At which biaxial strain in the (0001) plane does the band gap of TiPbBi2O6 (R3) come to 3.68 eV, within 0.01 eV? This is determined from PBE0 calculations carried out in VASP. Prior to these calculations, all structures were relaxed with PBEsol. Runs can be performed at -1, 0, +1 and +2 % and at no other settings.

A first calculation at 0 % gives 3.70 eV. This exceeds the target. To establish which way the value changes, a second run is made at +1 %, with the result 3.67 eV. The result is within the tolerance, so the search is complete after two runs.